The task is to find, among 11 crystals of space group P3m1, one with a minimum optical phonon frequency of 231.44 cm⁻¹, give or take 4.00 cm⁻¹. Candidates are calculated one by one with PBEsol in VASP 6.6.1. Previous calculations supply the volume per atom of all the candidates, gathered in the table below.

| candidate | volume per atom (Å³) |
|---|---|
| GaAsN2 | 14.42 |
| AlGa2PN2 | 13.67 |
| BSbP2 | 17.26 |
| ZrHf3Al2C2 | 16.45 |
| InAu2Sn | 23.17 |
| CdSn2Te2Se | 28.12 |
| Mg4SiGeO8 | 10.73 |
| TiCrN | 10.60 |
| ZnSiN2 | 10.45 |
| ScGaSb2 | 31.84 |
| WSi3C4 | 10.95 |

The choice is guided by what earlier results show for crystals of space group P3m1: those with a larger volume per atom mostly have a lower minimum optical phonon frequency. We start with ZrHf3Al2C2, which gives 55.56 cm⁻¹. The last result is too low. Going to a smaller volume per atom means TiCrN, with 10.60 Å³, and its result is 232.66 cm⁻¹. With that result, the search has found its crystal, after two runs.